At what biaxial strain in the (001) plane does the band gap of Si3GeO8 (Cmmm) come to 3.93 eV, within a tolerance of 0.03 eV? This is settled by calculations at the PBE level in CP2K. The crystal structures had previously been relaxed with PBEsol. Calculations are, however, available only at -1.5, 0, +1.5 and +3 %, so the answer must be drawn from these settings alone.

At 0 %, the calculation yields 3.73 eV. The result lies below the target, but one run cannot indicate the direction to move. A second run at +1.5 % gives 3.57 eV. A straight line through the last two runs reaches the target at about -1.9 %. The nearest available setting is -1.5 %, which gives 3.93 eV. This falls within the tolerance, and the search concludes after three runs.